Among 8 crystals of space group C2 that contain nitrogen, one with a density of 4.649 g/cm³, within 0.060 g/cm³, is sought. Candidates are calculated one at a time with MACE-MPA-0+D3(BJ) in MACE 0.3.16.

Already known for all candidates is the mean atomic mass:

```
candidate	mean atomic mass (u)
Ca3Mg3N4	25
YSc2Al2InN6	36
SiGe3Sn2N8	43
Ga2In8As8PN	85
Mg2SiSnN4	31
Si3Ge3N8	30
Hf3Si3N8	52
YScN2	40
```

For crystals of space group C2 that contain nitrogen, earlier results link a higher mean atomic mass mostly to a higher density. The search uses this to choose candidates.

For Ca3Mg3N4, the first candidate, the density is 2.830 g/cm³. To bring the value up, Hf3Si3N8 with a higher mean atomic mass (52 u) is calculated next: 7.524 g/cm³. A straight line through the last two points calls for a mean atomic mass of about 35 u. YSc2Al2InN6, whose mean atomic mass is 36 u, comes nearest and gives 5.407 g/cm³. A linear estimate from the last two results places the target near a mean atomic mass of 30 u. The closest remaining candidate is Si3Ge3N8, at 30 u, giving 4.668 g/cm³. This crystal meets the target 4.649 g/cm³ within the tolerance and ends the search after four runs.